For 10 crystals of four elements, the mean nearest-neighbour distance is computed candidate by candidate with SevenNet-0 in SevenNet 0.13.0 until one reaches 2.4024 Å within 0.0300 Å.

The mean atomic mass of each candidate is known beforehand and listed below.

| candidate | structure | mean atomic mass (u) |
|---|---|---|
| Hf2MoCN2 | P-3m1 | 82 |
| Sr3ZrTi2O9 | P4/mmm | 40 |
| ZrHfSi2O8 | Pm | 38 |
| Sc2GaInO6 | R3 | 37 |
| TiAl2Co2Ni | P-4m2 | 46 |
| Hf3SnPb2O9 | P-3m1 | 81 |
| Sr3Sc2HfO9 | P-3m1 | 45 |
| AlGa2Sb2As | I-4m2 | 81 |
| Ti2Ni2SiGe | Pmn2_1 | 52 |
| La2GaNi2As | Imm2 | 90 |

For crystals of four elements, a larger mean nearest-neighbour distance is mostly found together with a higher mean atomic mass, according to earlier results. Candidates are chosen accordingly.

The first candidate, Sr3ZrTi2O9, gives a mean nearest-neighbour distance of 2.1469 Å.

The result is too low. Next is a crystal with a higher mean atomic mass: TiAl2Co2Ni, with 46 u. It gives 2.3978 Å.

This is the crystal that was sought, and the search ends.